The question is which of 12 crystals of three elements has a mean nearest-neighbour distance within 0.030 Å of 2.422 Å. PBEsol calculations in VASP are done for one candidate at a time.

The mean atomic mass of each candidate is already known and is listed below.

```json
[
  {"candidate": "Zr2GeO6", "structure": "I4/mmm", "mean atomic mass (u)": 39.0},
  {"candidate": "ZnHg3Se4", "structure": "P3m1", "mean atomic mass (u)": 122.9},
  {"candidate": "NiMoSi2", "structure": "P4/mmm", "mean atomic mass (u)": 52.7},
  {"candidate": "TaNbCo6", "structure": "P4/mmm", "mean atomic mass (u)": 78.4},
  {"candidate": "Al4Ni2Mo3", "structure": "C222", "mean atomic mass (u)": 57.0},
  {"candidate": "B2SeC", "structure": "I-42d", "mean atomic mass (u)": 28.2},
  {"candidate": "Fe3CoPt2", "structure": "P3m1", "mean atomic mass (u)": 102.8},
  {"candidate": "Cd2TeSe", "structure": "C222", "mean atomic mass (u)": 107.8},
  {"candidate": "ZnAl3In", "structure": "P-1", "mean atomic mass (u)": 52.2},
  {"candidate": "Al3Fe2Ni3", "structure": "Amm2", "mean atomic mass (u)": 46.1},
  {"candidate": "In2Ge2O7", "structure": "C2/m", "mean atomic mass (u)": 44.3},
  {"candidate": "TaMnGa2", "structure": "Cmmm", "mean atomic mass (u)": 93.8}
]
```

The choice was guided by earlier results for crystals of three elements, in which a higher mean atomic mass mostly comes with a larger mean nearest-neighbour distance. Starting with Zr2GeO6, the calculated mean nearest-neighbour distance is 2.149 Å. The value is below the target, and Al4Ni2Mo3, with a higher mean atomic mass of 57.0 u, is tried next. It gives 2.540 Å. A straight line through the last two results puts the target at a mean atomic mass of about 51.6 u. Of the crystals left, ZnAl3In comes nearest, at 52.2 u, and gives 2.741 Å. Contrary to the rule of thumb, ZnAl3In gives a value further from the target, so mean atomic mass is not the only factor. Because the result is too high, In2Ge2O7 is calculated next, as its mean atomic mass of 44.3 u is lower. It gives 1.823 Å. The value is under the target. Next is Al3Fe2Ni3, whose mean atomic mass is higher, at 46.1 u. The result is 2.427 Å. The search ends here, as this crystal fits the target. In total, five runs were made.